**The strain along [1-100] under uniaxial stress at which BN (P6_3/mmc) attains a given mean nearest-neighbour distance**

For BN (P6_3/mmc), the aim is a mean nearest-neighbour distance of 1.428 Å, within 0.001 Å, by adjusting the strain along [1-100] under uniaxial stress. Each run is calculated with r2SCAN+rVV10 in VASP. Runs could be performed at -1.5, 0, +1.5 and +3 % and at no other settings.

The search starts at 0 %, which gives 1.444 Å.
The result is too high, and because stretching a crystal usually moves its atoms apart, the search moves to -1.5 %, where the value is 1.428 Å.
With this value inside the tolerance, no further runs are needed.